# Selection by band gap from crystals that contain tellurium

Target: band gap of 1.61 eV (tolerance 0.07 eV). Candidates: 10 crystals that contain tellurium. Method: PBE, ABINIT, one candidate per run.

The table lists the formation energy of every candidate, taken from earlier calculations.

| candidate | formation energy (eV/atom) |
|---|---|
| MgCdTeS (R3m) | -0.819 |
| Ag6TeSI2 (C2) | -0.128 |
| Ti4TeO3 (P-6m2) | -1.590 |
| Mg2Te3C2O3 (C2) | -0.731 |
| Li6TeO6 (R-3) | -1.707 |
| GaAuTe2 (R-3m) | -0.121 |
| Zn3Te2S (I-4m2) | -0.531 |
| Zn4Te3Se (P-43m) | -0.509 |
| Pb4Te3Se (Pm-3m) | -0.430 |
| Mg5TeS4 (I-4m2) | -1.288 |

Earlier results for crystals that contain tellurium show that those with a higher formation energy mostly have a smaller band gap. This guides the choice of candidates.

First calculated: Li6TeO6, with a band gap of 3.07 eV. The value is too high. MgCdTeS, whose formation energy is higher at -0.819 eV/atom, is calculated next and gives 0.76 eV. Linear estimate from the last two results: formation energy ≈ -1.146 eV/atom. Nearest remaining candidate: Mg5TeS4 (-1.288 eV/atom), result 1.63 eV. The result matches 1.61 eV, so this crystal is the one sought. The search ends after three runs.